Screening crystals of three elements for Debye temperature

Calculations with EAM in LAMMPS 22 Jul 2025, carried out for one candidate at a time, are used to find which of 13 crystals of three elements has a Debye temperature of 292 K within 6 K. The candidates and their previously known mean atomic mass are as follows.

| candidate | mean atomic mass (u) |
|---|---|
| FeNi4Pd2 (C2/m) | 71.9 |
| Co5Ag6Au (P3m1) | 94.9 |
| Fe2CoPt (P-6m2) | 91.4 |
| Ta2Co9W (R3m) | 89.7 |
| Ti2Al3Cu (Cm) | 40.0 |
| AlFeCo2 (Heusler) | 50.2 |
| TaWMo2 (Heusler) | 139.2 |
| FeCo2Pd (Pmm2) | 70.0 |
| Ti2Al5Pt (P2) | 53.2 |
| TaAgPt3 (Cm) | 174.8 |
| TaW5Mo2 (Pm) | 161.5 |
| Fe4Co3Pd (Cmmm) | 63.3 |
| MgZr2Ti (P4/mmm) | 63.7 |

Earlier calculations on crystals of three elements indicate that mean atomic mass and Debye temperature mostly move in opposite directions: a higher mean atomic mass usually accompanies a lower Debye temperature. The candidates are chosen accordingly.

The first candidate is Co5Ag6Au, with a Debye temperature of 281 K. As the result falls short of the target, the next candidate has a lower mean atomic mass. This is Ta2Co9W, at 89.7 u, which gives 290 K. The result matches the target of 292 K within the tolerance, so this is the crystal that was looked for.